# Strain along [001] under uniaxial stress as a control parameter for the band gap of ZrTi3O8 (P2)

The question addressed here is the strain along [001] under uniaxial stress needed for the band gap of ZrTi3O8 (P2) to reach 2.81 eV within 0.01 eV. It is answered by PBE calculations run in VASP. The crystal structures used in these calculations had previously been relaxed with r2SCAN. Calculations are available only at -1.6, -0.8, 0, +0.8 and +1.6 %.

The initial run is made at −1.6 % and gives 2.84 eV. A value that is too high at the extreme setting of the range leaves only one direction open. The search continued with 0 % and obtained 2.77 eV. A straight line through the last two runs reaches the target at about −0.91 %. The nearest available setting is −0.8 %, which gives 2.81 eV. This meets the target 2.81 eV within the tolerance, and no further run is needed.

The following table summarises every run discussed above, listed in the order of execution.

| strain (%) | band gap (eV) |
|---|---|
| −1.6 | 2.84 |
| 0 | 2.77 |
| −0.8 | 2.81 |